We look for a crystal among 14 crystals that contain tin whose Debye temperature is 119 K, within 20 K. The Debye temperature is calculated with PET-OMat-S, using UPET, for one candidate after the other. We already have the mean atomic mass for all candidates, as listed below.

| candidate | mean atomic mass (u) |
|---|---|
| CaHgSn2 (P4/mmm) | 119.5 |
| SiSn3C4 (P-43m) | 54.0 |
| SiGeSn2 (Imm2) | 84.5 |
| Si7Ge3Sn4 (Imm2) | 63.5 |
| PtSn3Se4S4 (C2/m) | 82.9 |
| WSn3O8 (Immm) | 55.7 |
| Ag12Sn3Sb (Pmm2) | 110.8 |
| CsSnBrCl2 (P4/mmm) | 80.5 |
| CoNiSn2 (P4/mmm) | 88.8 |
| Si4SnC5 (Cm) | 29.1 |
| TiVCo4Sn2 (P4/mmm) | 71.5 |
| Ni2AuSn (Cmcm) | 108.3 |
| Zn2Ru4GeSn (P4/mmm) | 90.8 |
| Ti2CoCuSn2 (P3m1) | 75.9 |

For crystals that contain tin, a higher mean atomic mass has mostly gone together with a lower Debye temperature in earlier results, and this helps us decide which candidate to try.

The search starts with Si7Ge3Sn4, which gives 333 K.

The value lies above the target. We therefore choose a crystal with a higher mean atomic mass, namely CoNiSn2 (88.8 u), which gives 126 K.

The search ends here, as this crystal matches what we were looking for.